The aim of this search is to find which of 10 films that contain lutetium has a minimum direct gap of 2.1 eV, within 0.1 eV. The minimum direct gap is calculated with PBE in VASP for one candidate at a time. The mean nearest-neighbour distance of each candidate, known from earlier calculations, is listed in the table below.

| candidate | crystal structure | film | mean nearest-neighbour distance (Å) |
|---|---|---|---|
| La2LuYO6(010) | Cm | 7.6 Å | 2.210 |
| LuAlO3(11-20) | R3c | 7.9 Å | 1.910 |
| LaLuS3(100) | P2_1/m | 6.9 Å | 2.640 |
| LaLuO3(010) | P2_1/m | 7.5 Å | 2.180 |
| LuSc2N3(010) | Immm | 4.6 Å | 2.167 |
| RbLuSe2(11-20) | R-3m | 8.3 Å | 2.900 |
| LuYV2O8(100) | I-4m2 | 7.1 Å | 1.801 |
| CsRbLu2Se4(010) | C2/m | 8.4 Å | 2.915 |
| LuTiClO3(100) | C2/m | 9.5 Å | 2.043 |
| LaLu2ScO6(11-20) | – | 8 Å, Sc at the surface | 2.094 |

Earlier results for films that contain lutetium indicate that a larger mean nearest-neighbour distance mostly goes together with a smaller minimum direct gap. The choice of candidates was based on this.

The search begins with LaLuS3(100), for which the calculation gives 2.4 eV. With the result too high, RbLuSe2(11-20) is chosen next for its larger mean nearest-neighbour distance of 2.900 Å. It gives 2.1 eV. The result agrees with the target of 2.1 eV within the tolerance, and the search among the crystals ends here.